At which biaxial strain in the (0001) plane does the volume per atom of Al2SbP (R3m) come to 24.6 Å³, within a tolerance of 0.1 Å³? Calculations with PET-OMat-S, carried out in UPET, are used to answer this. Runs were possible at -2, -1, 0, +1 and +2 % only, and the discussion below is confined to these settings.

Beginning at 0 %, the first run returns 25.3 Å³. At -1 %, the calculation gives 24.9 Å³. This setting was selected because the preceding value was too high and because stretching a crystal usually gives it more volume. A linear estimate based on the last two runs places the target near -1.7 %. The closest setting that can be used is -2 %, and there the result is 24.6 Å³. With this result, the target of 24.6 Å³ is met within the tolerance, and the search concludes after three runs.